Calculations with PBEsol in VASP, done one candidate at a time, are used to find which of 14 crystals that contain antimony has an effective hole mass of 0.132 mₑ within 0.009 mₑ. The table lists the band gap for each candidate, known from earlier calculations.

| candidate | structure | band gap (eV) |
|---|---|---|
| AlIn2SbP2 | I-4m2 | 0.386 |
| Al10Sb3As2P5 | Pm | 0.556 |
| Al2SbAs | Pmn2_1 | 0.749 |
| Al6Sb5P | Pm | 0.528 |
| Al3GaSb2As2 | Amm2 | 0.392 |
| Ga5SbAs2P2 | Imm2 | 0.433 |
| Al6SbAs2P3 | C2 | 0.850 |
| Al5Sb2P3 | I-4m2 | 0.800 |
| Rb2AgSbCl6 | Fm-3m | 1.089 |
| Al5GaSbAs3P2 | Cm | 0.848 |
| Al5GaSb3As3 | Pm | 0.505 |
| InCdSbS4 | I-4 | 0.826 |
| Al3Sb2P | I-4m2 | 0.770 |
| Ga6SbAsP4 | Pm | 0.444 |

Among crystals that contain antimony, a larger band gap has mostly gone with a larger effective hole mass in earlier results, and the search uses this to choose. Starting with InCdSbS4 gives 0.649 mₑ. Since the result exceeds the target, AlIn2SbP2 follows, its band gap being smaller at 0.386 eV. The result is 0.117 mₑ. The last two points, taken on a straight line, suggest a band gap of about 0.398 eV. The best remaining match is Al3GaSb2As2, with 0.392 eV, and its result is 0.128 mₑ. With this result, the crystal sought has been found, and the search stops after three runs.